**On the share of Sn replaced by Ca at which SnSe (rock salt) attains a set mean nearest-neighbour distance**

For SnSe (rock salt), the share of Sn replaced by Ca is varied until the mean nearest-neighbour distance equals 2.9489 Å within 0.0020 Å. All runs use PBEsol in VASP 6.6.1. Runs can be performed at the following settings only: 0, 25, 50, 75 and 100 %.

At 100 %, the first result is 2.9379 Å.

The result from the first run, made at one end of the settings, is too low. The search is thus confined to one side, and 50 % follows. The value obtained is 2.9589 Å.

A straight line through the last two runs reaches the target at about 74 %. The nearest available setting, 75 %, gives 2.9496 Å.

This result lies within the tolerance, so no further runs are needed. Total: three runs.